Finding a wanted band gap among crystals of space group P-4m2 that contain oxygen

The task is to identify, from 9 crystals of space group P-4m2 that contain oxygen, a crystal whose band gap equals 2.98 eV within 0.08 eV. I proceed candidate by candidate, calculating the band gap with BLYP in SIESTA 5.4.2. The atomic positions and cell shapes are those obtained by an earlier relaxation with PBEsol. The candidates and their known mean atomic masses are as follows.

| candidate | mean atomic mass (u) |
|---|---|
| LaTaO4 | 64.0 |
| HfGeO4 | 52.5 |
| HfSnO4 | 60.2 |
| HfTiO4 | 48.4 |
| HfNbO4 | 55.9 |
| YTaO4 | 55.6 |
| ScTaO4 | 48.3 |
| TaAlO4 | 45.3 |
| Zr3HfO8 | 48.3 |

My choice is guided by earlier results for crystals of space group P-4m2 that contain oxygen, in which those with a higher mean atomic mass mostly show a smaller band gap.

1. I began with YTaO4, for which the band gap comes out as 2.32 eV.
2. Too low. The next choice is therefore HfGeO4, with a lower mean atomic mass of 52.5 u. Its result is 1.04 eV.
3. With HfGeO4 the value went the wrong way, against the expected tendency. Clearly the mean atomic mass does not settle the matter alone, and the search goes on. As the value is too low, I went on to TaAlO4, whose mean atomic mass of 45.3 u is lower. The calculation gives 3.02 eV.

I stop here, since this crystal meets the target of 2.98 eV.